For SnO2 (Pa-3), the aim is a lattice parameter a of 4.85 Å within 0.01 Å. The share of Sn replaced by Ti is varied, and each setting is calculated with PBEsol in VASP. Only the settings 0, 25, 50, 75 and 100 % were available for the runs.

A first calculation at 0 % gives a value of 5.12 Å. The starting setting was at one end of the range, and the value it produced is too high. This leaves only settings on one side to try. We therefore continue with 50 %, which yields 4.98 Å. Drawing a straight line through the two most recent points gives roughly 96 % for the target. The closest setting we can use is 100 %, and it yields 4.85 Å. The search ends here, since 4.85 Å at 100 % lies within the tolerance.